For MgZnSeS (P3m1), the strain along [0001] under uniaxial stress is varied until the band gap is within 0.01 eV of 3.57 eV. All runs use PBEsol0 in VASP. Before the property calculations, each structure was relaxed with PBEsol. Runs exist for -0.8, 0, +0.8 and +1.6 % only. Other settings are not covered.

The search starts at 0 %, which gives 3.66 eV. Since the result exceeds the target and one run cannot show the trend, +0.8 % is tried next. Result: 3.62 eV. Fitting a straight line to the last two results puts the target near +1.80 %. The run at +1.6 %, the closest available setting, gives 3.57 eV. This value meets the target within the tolerance, and the search is finished after three runs.

Each run is given below, in the sequence in which it was carried out.

\begin{tabular}{lr}
\hline
strain (\%) & band gap (eV) \\
\hline
0 & 3.66 \\
0.8 & 3.62 \\
1.6 & 3.57 \\
\hline
\end{tabular}